# Search among single layers for a given ionisation energy

The question is which of 11 single layers has an ionisation energy of 4.973 eV, within 0.090 eV. I calculate the ionisation energy with HSE06 in VASP, one candidate at a time. Structural relaxation was done separately, with r2SCAN, before the calculations reported here. Earlier calculations give the band gap for each candidate, as follows.

| candidate | band gap (eV) |
|---|---|
| Bi5SbSe9 | 1.189 |
| MnBi2Te4 | 1.345 |
| Sc2Pb2S5 | 1.157 |
| CrPS4 | 2.384 |
| ZrS3 | 2.074 |
| Sc2Ge2S5 | 1.446 |
| MgO | 4.279 |
| Mg2ZnCl6 | 6.458 |
| CrClO | 3.401 |
| HfTe2 | 0.335 |
| Sc2Sn2S5 | 0.598 |

I picked the candidate using earlier results for single layers, where the ionisation energy is mostly higher when the band gap is larger. The first calculation, for Sc2Sn2S5, gives an ionisation energy of 5.853 eV. The value lies above the target, which points to a smaller band gap. The next candidate is HfTe2, with 0.335 eV, and it yields 4.969 eV. This crystal meets the criterion, so I stopped after two runs.